**Which of the films that contain arsenic has the wanted ionisation energy**

Which of 8 films that contain arsenic has an ionisation energy of 4.80 eV, within 0.04 eV? The ionisation energy is calculated for one candidate at a time. The calculations use r2SCAN in the unnamed plane-wave code.

The mean nearest-neighbour distance of every candidate is known from earlier calculations. Here they are.

| candidate | crystal structure | film | mean nearest-neighbour distance (Å) |
|---|---|---|---|
| Ga2AgAsSe2(100) | I-4m2 | 4.0 Å | 2.376 |
| GaIn2As3(11-20) | P3m1 | 4.3 Å | 2.495 |
| AlGaAsP(010) | Cm | 17.7 Å | 2.375 |
| BaHfAs2(11-20) | R-3m | 8.0 Å | 2.768 |
| Mn2As2O7(110) | C2/m | 15.7 Å | 1.760 |
| In2BAs3(100) | Imm2 | 7.8 Å | 2.255 |
| BiAsSe(110) | Pnma | 7.0 Å | 2.595 |
| AlInSbAs(11-20) | P3m1 | 6.5 Å | 2.539 |

For films that contain arsenic, earlier results link two properties. When the mean nearest-neighbour distance is larger, the ionisation energy is mostly lower. The search follows this trend. The first candidate is Mn2As2O7(110). Its ionisation energy comes out at 5.56 eV. That is too high. So the next crystal should have a larger mean nearest-neighbour distance. The choice is In2BAs3(100), with a mean nearest-neighbour distance of 2.255 Å. It gives 5.01 eV. Draw a straight line through the last two results. It reaches the target near a mean nearest-neighbour distance of 2.444 Å. The closest remaining candidate is GaIn2As3(11-20), with 2.495 Å. Its result is 5.40 eV. This step went the wrong way. GaIn2As3(11-20) was chosen for its mean nearest-neighbour distance, but the result moved away. The mean nearest-neighbour distance alone does not decide. The search continues. Since the value is too high, the search moves to a larger mean nearest-neighbour distance. For BiAsSe(110), with 2.595 Å, 4.82 eV is obtained. That is close enough to 4.80 eV. So this crystal is the answer. It took four runs.